This record follows a search for the biaxial strain in the (0001) plane that brings the band gap of BN (P6_3/mmc) to 3.44 eV, within 0.01 eV. All runs used rev-vdW-DF2 in Quantum ESPRESSO. Keep in mind that runs exist for -0.75, 0, +0.75 and +1.5 % only.

At 0 %, the first run gives 3.50 eV.

Too high. Since one point says nothing about the direction, we make a second run at +1.5 %, which gives 3.38 eV.

A straight line through the two latest points meets the target at roughly +0.75 %, so the next run is at the nearest available setting, +0.75 %. It yields 3.44 eV.

This meets the target within the tolerance. In total the search took three runs.